Our task concerns NaNO3 (R-3c). We look for the biaxial strain in the (11-20) plane at which its volume per atom is 12.594 Å³, within 0.030 Å³. The calculations use PET-OMAD-S and run in UPET 0.3.1. Keep in mind that only a few settings are available. They are -1.5, -0.75, 0, +0.75 and +1.5 %.

The first run is at -0.75 %. It gives 12.356 Å³. The current value is too low. Here the physics helps, since stretching a crystal usually gives it more volume. The next setting is therefore +0.75 %. It gives 12.610 Å³. We have hit the target within the tolerance. The search is over. We can also estimate the exact setting. Interpolating between the runs, exactly 12.594 Å³ is reached at about +0.656 %.